AlGa3Sb4 (R3m): finding the strain along [0001] under uniaxial stress that gives the wanted volume per atom

To find the strain along [0001] under uniaxial stress at which the volume per atom of AlGa3Sb4 (R3m) comes to 30.97 Å³, give or take 0.04 Å³, I did a series of RPBE runs in SIESTA. The only settings available for runs are -2, -1, 0, +1 and +2 %.

First run: 0 %, result 31.40 Å³.

The result so far is too high. Since stretching a crystal usually gives it more volume, I moved to -2 %, which gives 30.98 Å³.

That is within the tolerance, so the search ends here.